Which of 13 crystals that contain sulfur has a bulk modulus of 62.95 GPa, within 1.00 GPa? We calculate the bulk modulus one candidate at a time with Stillinger-Weber in LAMMPS 22 Jul 2025.

Earlier work has given us the volume per atom for all candidates, shown in the following table.

```
candidate           volume per atom (Å³)
Cd5HgSeS5 (P31m)                  25.337
Cd4Hg2Te4SeS (C2)                 31.265
Zn4Te3S (Cc)                      26.111
Zn5CdTe2S4 (Cm)                   23.461
Cd2TeS (P-4m2)                    29.128
Zn3Te2S (Cm)                      25.452
Hg6Te3SeS2 (Cm)                   29.638
Zn2Hg2Se3S (Pm)                   24.618
Hg4TeSeS2 (Cm)                    27.763
Cd6Te3SeS2 (Cm)                   29.640
Zn6Te5S (Cm)                      26.818
Zn5HgTe5S (Cm)                    27.574
Zn3CdTeSe2S (Pmm2)                24.729
```

Among crystals that contain sulfur, a larger volume per atom has mostly gone with a lower bulk modulus in earlier results, which helps us decide what to try.

The first candidate is Zn6Te5S, with a bulk modulus of 66.94 GPa.

Too high. We move to Zn5HgTe5S, whose volume per atom is larger at 27.574 Å³, and get 63.48 GPa.

This is close enough, so the search ends with this crystal after two runs.